**Screening crystals of space group Cm that contain selenium by density**

The task is to find which of 12 crystals of space group Cm that contain selenium has a density of 4.3 g/cm³, to within 0.1 g/cm³. We work through the candidates one by one. The calculations use PBE in VASP 6.6.1.

The table below gives the known mean atomic mass of every candidate.

| candidate | mean atomic mass (u) |
|---|---|
| Al3SiSe4 | 53.11 |
| Zn2BeSe3 | 62.78 |
| Zn5Se2S3 | 58.10 |
| ZnBe3Se | 34.28 |
| Be3CdSe4 | 56.92 |
| Si3Bi2TeSe2 | 98.47 |
| ZnSe | 72.18 |
| Te3Se | 115.44 |
| PbSe | 143.09 |
| BiAsSe | 120.96 |
| Sn15Se17 | 97.60 |
| In5Bi7Te5Se7 | 134.49 |

The choice was guided by earlier results for crystals of space group Cm that contain selenium. In that group, those with a higher mean atomic mass mostly have a higher density.

First we calculate Si3Bi2TeSe2. It gives 6.5 g/cm³. The result is above the target. The next candidate should have a lower mean atomic mass. We choose ZnBe3Se, at 34.28 u. It gives 4.1 g/cm³. This is too low. So we pick a crystal with a higher mean atomic mass: Al3SiSe4, with 53.11 u. It gives 4.3 g/cm³. This is within the tolerance of the target. So this is the crystal we were looking for.